The question is which pressure brings the lattice parameter a of Cd3HgTe4 (P-43m) to 6.26 Å, within 0.02 Å. Each run uses PBEsol in ABINIT 10.8.3. The search is limited to runs at 0, 2, 4 and 8 GPa.

The search starts at 8 GPa and gets 6.21 Å. The current value is too low. As pressure usually shortens the lattice parameters, the search steps to 2 GPa and obtains 6.41 Å. The results at 2 GPa and 8 GPa bracket the target. At 4 GPa, between them, the result is 6.33 Å. No available setting hits 6.26 Å. The results for the neighbours 4 GPa and 8 GPa bracket it without either falling within tolerance. The best is 8 GPa at 6.21 Å. Linear interpolation estimates about 6.3 GPa.